### Finding the pressure at which Sn2Pb2Se3S (I4/mmm) reaches a target density

At which pressure does the density of Sn2Pb2Se3S (I4/mmm) reach 7.014 g/cm³, within 0.010 g/cm³? This question is answered by calculations with r2SCAN in VASP. Calculations can be carried out only at the following settings: 0, 0.5, 1, 1.5 and 2 GPa.

Starting at 0 GPa, the value comes out as 6.887 g/cm³. It is known that pressure raises the density. With the present value too low, the search therefore continues with 0.5 GPa, and the result is 6.950 g/cm³.

A linear estimate from the last two runs places the target near 1.01 GPa. We therefore run at 1 GPa, the closest setting available, and obtain 7.011 g/cm³. With this value the target of 7.014 g/cm³ is met within the tolerance, and the search is finished.